The task: among 12 films that contain titanium, find a crystal with a density of states near the Fermi level of 0.843 states/eV per atom, within 0.040 states/eV per atom. GPAW with PBE calculates one candidate after another. The following table collects the mean nearest-neighbour distance of the candidates, as earlier calculations give it.

```
candidate,crystal structure,film,mean nearest-neighbour distance (Å)
TiTa2(001),–,"10 Å, Ti at the surface",2.81
HfTi4N5(001),Immm,7.6 Å,2.04
TiWN2(10-10),P-3m1,9.9 Å,2.06
Ti2Nb9(111),–,"10 Å, Ti at the surface",2.72
TiNiCu(110),I4mm,4.4 Å,2.39
TiSi(001),Pnma,10.0 Å,2.47
TiTaGe2(010),Amm2,6.1 Å,2.63
Ti2SiC(100),Pmn2_1,8.9 Å,2.12
HfTiSiC(010),Pmc2_1,4.8 Å,2.25
TiGe2(001),Fddd,11.0 Å,2.64
TiCrS2(10-10),P-3m1,11.7 Å,2.41
Ti2SiSn(100),Pmn2_1,3.8 Å,2.63
```

Among films that contain titanium, a larger mean nearest-neighbour distance mostly goes with a higher density of states near the Fermi level, as earlier results show. The search uses this to choose its candidates. The search starts with HfTi4N5(001), whose density of states near the Fermi level comes out as 0.546 states/eV per atom. The result lies below the target. We therefore turn to HfTiSiC(010), whose mean nearest-neighbour distance of 2.25 Å is larger, and obtain 0.857 states/eV per atom. The crystal thus fulfils the condition, and the search ends after two runs.